At what strain along [010] under uniaxial stress does the mean nearest-neighbour distance of Si10Ge5Sn (P1) come to 2.3583 Å, within 0.0010 Å? Calculations with PBEsol in GPAW 26.7.0 will settle this. We should keep in mind that runs can only be made at the following settings: -3.6, -2.4, -1.2 and 0 %.

At 0 %, the starting point, the result is 2.3802 Å.

The value so far is too high. Since stretching a crystal usually moves its atoms apart, the next setting should lie on the side this indicates, and so we take -1.2 %, which gives 2.3740 Å.

Treating the last two runs as lying on a straight line, the target falls at about -4.2 %. At -3.6 %, the nearest available setting, we find 2.3583 Å.

This is within the tolerance, and the search is complete after three runs.